**Target mean nearest-neighbour distance of Cd2SiGeP4 (I-4): determination of the share of P replaced by As**

At which share of P replaced by As does the mean nearest-neighbour distance of Cd2SiGeP4 (I-4) reach 2.348 Å, within 0.004 Å? Calculations with PET-OMAD-S in UPET 0.3.1 answer this. The accessible settings are limited to 0, 25, 50, 75 and 100 %.

The search begins at 100 %, giving 2.444 Å. With the first run at an extreme setting giving too high a value, the search can continue on one side only. It continues with 50 %, which gives 2.371 Å. The last two runs, joined by a straight line, reach the target at about 34 %. The run at 25 %, the nearest setting, yields 2.347 Å. The target 2.348 Å is met within the tolerance, which ends the search after three runs.